**Which of the point defects in crystals that contain germanium has the target maximum gap near the Fermi level?**

Which of 13 point defects in crystals that contain germanium has a maximum gap near the Fermi level of 0.651 eV, within 0.100 eV? We calculate the maximum gap near the Fermi level one candidate at a time with PBEsol in the unnamed plane-wave code.

For each candidate, the distance to the site's neighbours from earlier calculations is as follows.

| candidate | crystal structure | defect | mean distance to neighbours (Å) |
|---|---|---|---|
| ScGaSiGeO7 | P1 | B-doped, cell of 44 atoms | 1.48 |
| SiGe4 | I-4m2 | P-doped, cell of 30 atoms | 2.42 |
| MgCoGeO4 | Imma | Ga-doped, cell of 28 atoms | 2.00 |
| Ge2SnN4 | Imma | O-doped, cell of 28 atoms | 2.13 |
| Ge2N2O | Cmc2_1 | 6.25% P | 2.26 |
| Zr3GeO8 | I-42m | Nb-doped, cell of 24 atoms | 2.17 |
| Si2GeN4 | Pm | Ce-doped, cell of 42 atoms | 2.15 |
| GeSb2Se4 | – | Cl-doped, sheet, cell of 28 atoms | 2.71 |
| Si3Ge2SnN8 | C2/m | 12.5% In | 2.17 |
| BaLiAgGeSe4 | I-4 | In-doped, cell of 32 atoms | 2.56 |
| Mg2GeO4 | spinel | Se-doped, cell of 56 atoms | 2.19 |
| La2MgGeO6 | R-3 | Ga-doped, cell of 70 atoms | 1.96 |
| ZnGeN2 | Pna2_1 | Ag-doped, cell of 32 atoms | 2.20 |

Past results for point defects in crystals that contain germanium point the way: a larger distance to the site's neighbours has mostly come with a smaller maximum gap near the Fermi level, and the choice follows from that.

Our first calculation is for Ce-doped Si2GeN4 and gives 1.483 eV. Being too high, this points towards a larger distance to the site's neighbours. The candidate Ge2N2O with 6.25% P, with a distance to the site's neighbours of 2.26 Å, gives 2.527 eV. This time the rule of thumb did not hold: Ge2N2O with 6.25% P took us further from the target. So the distance to the site's neighbours is not all that matters here. The search goes on. Being too high, this points towards a larger distance to the site's neighbours. The candidate Cl-doped GeSb2Se4, with a distance to the site's neighbours of 2.71 Å, gives 0.201 eV. From a straight line through the last two results, the target lies at a distance to the site's neighbours of about 2.62 Å. The best match left is In-doped BaLiAgGeSe4, with 2.56 Å, and it gives 0.679 eV. That matches the target of 0.651 eV, and the search ends after four runs.